**Selection among crystals of three elements by effective electron mass**

From a set of 11 crystals of three elements, a crystal with an effective electron mass of 0.288 mₑ is sought, with a tolerance of 0.030 mₑ. The effective electron mass is computed for one candidate at a time using PBEsol in ABINIT 10.8.3. For all candidates, the minimum direct gap has already been calculated. The values are collected below.

```
candidate          minimum direct gap (eV)
Cd2TeSe (Pmn2_1)                      0.31
AlPS4 (I-4)                           2.45
MgSiN2 (I-42d)                        3.59
InCuO2 (R-3m)                         0.70
NbInO4 (P-4m2)                        2.35
Al2SbAs (P-4m2)                       0.62
SrMg2N2 (P4mm)                        1.36
MgAl2C2 (P-3m1)                       2.91
Li8SnO6 (R-3)                         4.07
Sr3Hf2O7 (I4/mmm)                     3.77
GaIn3P4 (R3m)                         0.48
```

The selection of candidates is guided by earlier results for crystals of three elements, in which a larger minimum direct gap mostly goes with a larger effective electron mass.

The first calculation is carried out for Cd2TeSe and yields an effective electron mass of 0.048 mₑ.

Being below the target, this result points to a crystal with a larger minimum direct gap. SrMg2N2, whose minimum direct gap is 1.36 eV, gives 0.222 mₑ.

As the result is too low, a candidate with a larger minimum direct gap is taken next. For NbInO4 (2.35 eV), the calculation gives 0.690 mₑ.

No candidate remains to be evaluated within the expected interval. The results obtained and the selection rule place the minimum direct gap of the wanted crystal between 1.36 eV and 2.35 eV, and no untried candidate lies there. The nearest value found was 0.222 mₑ, for SrMg2N2.